We seek the strain along [100] under uniaxial stress at which the transverse strain of TiNbSi4 (F222) comes to -0.233 %, within 0.020 %. Each run is a calculation with PBEsol in the unnamed plane-wave code. Runs are possible at -1.6, -0.8, +0.8 and +1.6 % and at no other setting.

At +0.8 %, the calculation yields -0.115 %. The current value is too high. Since a crystal that is stretched in one direction usually shrinks across it, the setting should move accordingly. The next run uses +1.6 %. Its value is -0.226 %. This lies within the tolerance. The search ends here.